Search over biaxial strain in the (111) plane for a target mean nearest-neighbour distance of CdO (rock salt)

Calculations with PBE+D3(BJ) in CP2K 2026.2 were used to find the biaxial strain in the (111) plane giving CdO (rock salt) a mean nearest-neighbour distance of 2.3878 Å, within 0.0010 Å. The set of settings was fixed in advance at -1.5, -0.75, 0, +0.75 and +1.5 %, so runs could be made at these values only.

The search began at 0 %, which gave 2.3758 Å. The next setting, +0.75 %, was chosen on the side indicated by the fact that stretching a crystal usually moves its atoms apart, as the value so far was too low. It gave 2.3815 Å. A straight line through the last two runs reached the target at about +1.58 %. The nearest setting available, +1.5 %, gave 2.3873 Å. That met the target of 2.3878 Å within the tolerance, so the search stopped.